This entry searches 12 crystals that contain carbon for a minimum direct gap of 5.202 eV, within 0.200 eV. Each candidate is calculated in turn with PBE in VASP 6.6.1. Earlier calculations provide these values of the formation energy:

```
candidate   structure  formation energy (eV/atom)
GeC7            P-43m                        0.70
BaCSNCl        P2_1/m                       -1.16
HfSiC2            R3m                       -0.06
CaCO3            R-3c                       -2.31
BaMgC2O6         R-3m                       -2.19
SiC4              R3m                        0.36
BaMgC2O6         R-3c                       -2.20
Ga4C3            R-3m                        0.50
ZrHfSi8C10         Cm                       -0.14
SiGePb2C4        P3m1                        0.95
InCuC2O6          R-3                       -1.23
ZnHgC2O6          R-3                       -1.19
```

Among crystals that contain carbon, those with a higher formation energy mostly have a smaller minimum direct gap. The search uses this as a guide. The first run is for InCuC2O6. Its minimum direct gap is 0.209 eV. This is too low. A crystal with a lower formation energy is next: CaCO3, with -2.31 eV/atom. It gives 5.103 eV. That is close enough to 5.202 eV. This crystal is the one looked for.